**Finding the biaxial strain in its plane that gives AlGaIn2Se6 (single layer) a target electron affinity**

The aim here is to find the biaxial strain in its plane at which AlGaIn2Se6 (single layer) has an electron affinity of 4.65 eV, within 0.04 eV, using PBEsol calculations in VASP 6.6.1. Calculations can be carried out only at 0, +1.5, +3 and +6 %, so any answer is restricted to these settings.

At 0 %, the initial run yields 4.28 eV. With the first run at the limit of the range giving too low a value, the remaining settings all lie on one side of it. Of these, +1.5 % is taken next. The result is 4.42 eV. The last two runs, joined by a straight line, point to about +4.0 %. Running at the nearest available setting, +3 %, gives 4.54 eV. The step was not large enough. Going on to +6 % gives 4.74 eV. As the neighbouring settings +3 % and +6 % bracket 4.65 eV but both miss the tolerance, the search closes without a result. The nearest value is 4.74 eV, obtained at +6 %, and a straight line between the two results meets the target at approximately +4.7 %.